### Searching point defects in crystals that contain phosphorus for a wanted change in volume per atom

The task is to find, among 10 point defects in crystals that contain phosphorus, one with a change in volume per atom of -0.88 % within 0.10 %. Each candidate is calculated in turn with LDA in SIESTA.

The distance to the site's neighbours of each candidate is known from earlier calculations:

```
candidate    crystal structure                                           defect  mean distance to neighbours (Å)
Al2In2Sb3P                P3m1                                         12.5% Cd                            2.713
GaTlAsP                   Pmm2  25% C, −0.75% biaxial strain in the (001) plane                            2.169
GaIn2BiP2                 P3m1   25% Se, −1% biaxial strain in the (0001) plane                            2.676
AlIn5P6                     Pm                       Cd-doped, cell of 24 atoms                            2.501
Al3SbAsP                  P3m1                                         16.7% Si                            2.463
GaInSbP                   Pmm2                                           25% Te                            2.791
InP                zinc blende                       Ir-doped, cell of 32 atoms                            2.263
Ga5As4P                    R3m                                         6.25% Bi                            2.605
Ga3In4AsP6                  Cm                                         12.5% Pb                            2.675
Ga2In4Sb3P3               Pmm2                                           25% Cd                            2.755
```

Earlier results for point defects in crystals that contain phosphorus show that those with a larger distance to the site's neighbours mostly have a larger change in volume per atom. This guides the choice of the next candidate. Starting with Ga5As4P with 6.25% Bi, the result is 1.75 %. The result lies above the target, so Ir-doped InP, whose distance to the site's neighbours is smaller at 2.263 Å, is tried. It gives -1.88 %. The result lies below the target, so Al3SbAsP with 16.7% Si, whose distance to the site's neighbours is larger at 2.463 Å, is tried. It gives -0.33 %. Final answer: not found. The search aimed at -0.88 % and was guided by a rule which, with the results in hand, puts the required distance to the site's neighbours between 2.263 Å and 2.463 Å. Every untried candidate lies outside this range. Over the three runs, the closest result was -0.33 %, for Al3SbAsP with 16.7% Si.